Here we have 14 crystals of space group Cm, and we want the one whose minimum direct gap is 3.015 eV, give or take 0.100 eV. The minimum direct gap of each candidate gets calculated with PBE in GPAW 26.7.0, one after the other.

Earlier calculations have the mean nearest-neighbour distance for all the candidates, listed below.

<table>
<tr><th>candidate</th><th>mean nearest-neighbour distance (Å)</th></tr>
<tr><td>Si4Ge</td><td>2.379</td></tr>
<tr><td>Si5Ge6Sn</td><td>2.440</td></tr>
<tr><td>HfTiO4</td><td>1.921</td></tr>
<tr><td>TaNbO5</td><td>1.867</td></tr>
<tr><td>Mg6Se5S</td><td>2.550</td></tr>
<tr><td>AlGa3O6</td><td>1.903</td></tr>
<tr><td>Mg2SiGeO6</td><td>1.835</td></tr>
<tr><td>Cd4B3SbO10</td><td>1.653</td></tr>
<tr><td>Al2B3N5</td><td>1.563</td></tr>
<tr><td>KScZn2F8</td><td>2.035</td></tr>
<tr><td>Al4InAs2P3</td><td>2.428</td></tr>
<tr><td>AlGa3InAs5</td><td>2.506</td></tr>
<tr><td>In2SiGeO7</td><td>1.783</td></tr>
<tr><td>LiPSe2</td><td>2.373</td></tr>
</table>

Earlier results for crystals of space group Cm show that those with a larger mean nearest-neighbour distance mostly have a smaller minimum direct gap, so we use that to choose.

1. We start with Cd4B3SbO10, whose minimum direct gap comes out as 2.719 eV.
2. Below the target. Next is Al2B3N5, whose mean nearest-neighbour distance is smaller at 1.563 Å, giving 3.031 eV.

So the search is over, since this crystal is the one being looked for.